### Selecting among crystals that contain boron by effective hole mass

Using LDA in CP2K 2026.2, we calculate the effective hole mass of 9 crystals that contain boron one by one until we find a value within 0.030 mₑ of 0.136 mₑ.

Previous calculations provide the minimum direct gap for every candidate:

```json
[
  {"candidate": "Al2GaB3N6", "structure": "Amm2", "minimum direct gap (eV)": 2.09},
  {"candidate": "AlGaBN3", "structure": "Cm", "minimum direct gap (eV)": 2.44},
  {"candidate": "AlB5N6", "structure": "P-62m", "minimum direct gap (eV)": 3.72},
  {"candidate": "B5P3N2", "structure": "R3m", "minimum direct gap (eV)": 1.45},
  {"candidate": "AlB3P2N2", "structure": "P-6m2", "minimum direct gap (eV)": 0.56},
  {"candidate": "GaBN2", "structure": "R3m", "minimum direct gap (eV)": 3.50},
  {"candidate": "Al2GaBAs4", "structure": "Pmm2", "minimum direct gap (eV)": 0.70},
  {"candidate": "Ga2BP3", "structure": "P3m1", "minimum direct gap (eV)": 0.94},
  {"candidate": "B4PN3", "structure": "P-6m2", "minimum direct gap (eV)": 0.35}
]
```

In earlier results for crystals that contain boron, candidates with a larger minimum direct gap mostly showed a larger effective hole mass. That trend guides the selection here.

Starting with Ga2BP3, we obtain 0.235 mₑ. To bring the value down toward the target, we try a smaller minimum direct gap. AlB3P2N2, at 0.56 eV, gives 0.196 mₑ. That is above the target, so the next candidate should have a smaller minimum direct gap: B4PN3, whose minimum direct gap is 0.35 eV. It gives 0.076 mₑ. Where this leaves us: the wanted crystal should have a minimum direct gap no lower than 0.35 eV and no higher than 0.56 eV. No candidate left untried meets that condition, so the search is closed after three runs. The best result was 0.196 mₑ, obtained for AlB3P2N2.